For HfW2Se3S3 (single layer), the mean nearest-neighbour distance depends on biaxial strain in its plane. The aim is a value of 2.4741 Å, within 0.0005 Å. The calculations are done with SevenNet-0 in SevenNet 0.13.0. The settings at which a calculation may be performed are restricted to 0, +0.5, +1 and +1.5 %.

The first result is 2.4708 Å. It comes from the run at +0.5 %. So far the result was too low. It is known that stretching a crystal usually moves its atoms apart. That pointed to +1.5 % as the next setting. The run gave 2.4775 Å. A linear estimate from the last two runs points to about +0.99 %. The run at +1 % is the nearest possible. Its value is 2.4741 Å. The target is met within the tolerance. That ends the search after three runs.